Search over 11 crystals of three elements for a band gap of 3.795 eV, within 0.200 eV. One HSE06@PBE calculation per candidate, run in GPAW 26.7.0. The crystal structures had been relaxed with PBEsol before these calculations.

Known mean atomic mass of each candidate:

```
candidate          mean atomic mass (u)
Al7BN8 (P3m1)                      19.5
InB5As6 (Cm)                       51.5
MgCdO2 (P4/mmm)                    42.2
Si3GeO8 (Pmmm)                     23.7
Al3GaS6 (Cm)                       34.3
KYO2 (R-3m)                        40.0
InTlS2 (I4/mcm)                    95.8
MgZnO2 (I4_1/amd)                  30.4
NaSrAs (P-62m)                     61.8
K3BrCl2 (I4/mmm)                   44.7
MgZn5Te6 (Pmm2)                    93.1
```

For crystals of three elements, earlier results link mean atomic mass and band gap: where the mean atomic mass is higher, the band gap is mostly smaller. This sets the order of the search.

1. First candidate: NaSrAs, band gap 1.651 eV.
2. Too low. Al3GaS6, whose mean atomic mass is 34.3 u, is lower in mean atomic mass and gives 2.731 eV.
3. To bring the value up, Al7BN8 is chosen for its lower mean atomic mass (19.5 u). Result: 5.397 eV.
4. Linear estimate: target near mean atomic mass 28.4 u. MgZnO2, at 30.4 u, is closest among those left and gives 3.776 eV.

This crystal matches the target within the tolerance, which ends the search after four runs.